The target is a volume per atom of 14.5 Å³, with a tolerance of 0.2 Å³. There are 10 crystals of space group R32 to choose from. Each volume per atom comes from a PBE calculation in Quantum ESPRESSO. The mean atomic mass is already known for each candidate. It is listed below.

```
candidate  mean atomic mass (u)
SrSc2TiO6                 32.14
SrAl2PbO6                 44.48
BaLaSn2O6                 60.97
ZrAl2PbO6                 44.84
ScGaO3                    32.54
CrFeO3                    31.17
KCuBi2O6                  61.66
SnSiO3                    38.96
ScAlO3                    23.99
ScInO3                    41.55
```

Candidates are chosen with one trend in mind. In earlier results for crystals of space group R32, those with a higher mean atomic mass mostly show a larger volume per atom. The search starts with SrSc2TiO6. The result is 12.9 Å³. The last result is too low. A higher mean atomic mass should help, so SrAl2PbO6 (44.48 u) is calculated. It gives 11.1 Å³. This goes against the rule of thumb. SrAl2PbO6 moved the result away from the target. Factors other than the mean atomic mass play a part. Since that falls short, I pick KCuBi2O6, with the higher mean atomic mass of 61.66 u. Its result is 14.4 Å³. The result is within the tolerance of the target. This crystal is the answer, found after three runs.